Calculations with HSE06@PBE in GPAW are carried out on 8 films that contain lead, one at a time, to find one with an electron affinity of 3.6 eV, within 0.1 eV. The atomic positions and cell parameters were fixed at the result of a preceding relaxation with rev-vdW-DF2. The following table gives the band gap of each candidate, taken from previous calculations.

| candidate | film | band gap (eV) |
|---|---|---|
| GePb2Se3(110) | 13 Å, Ge at the surface | 1.0 |
| PbCl2(001) | 9 Å, Cl at the surface | 4.4 |
| CdPb2Se3(110) | 13 Å, Cd at the surface | 0.7 |
| SnPb2Se3(110) | 13 Å, Sn at the surface | 1.3 |
| MgSn2PbS4(110) | 12 Å, Mg at the surface | 1.4 |
| PbSnS2(110) | 12 Å, Pb at the surface | 1.6 |
| Pb2Cl3F(001) | 9 Å, F at the surface | 4.8 |
| Pb2BrCl3(001) | 9 Å, Br at the surface | 4.1 |

Previous calculations on films that contain lead show a tendency for the electron affinity to be smaller when the band gap is larger. This tendency informs the choice of the next candidate. The first calculation is carried out for SnPb2Se3(110) and yields an electron affinity of 4.0 eV. The target has been exceeded, which calls for a larger band gap. The next candidate is PbSnS2(110), with 1.6 eV, and the result is 2.9 eV. A straight line through the last two results places the target at a band gap of about 1.4 eV. Of the remaining candidates, MgSn2PbS4(110) comes closest, at 1.4 eV, and gives 3.0 eV. No candidate remains to be evaluated within the expected interval. The results obtained and the selection rule place the band gap of the wanted crystal between 1.3 eV and 1.4 eV, and no untried candidate lies there. The nearest value found was 4.0 eV, for SnPb2Se3(110).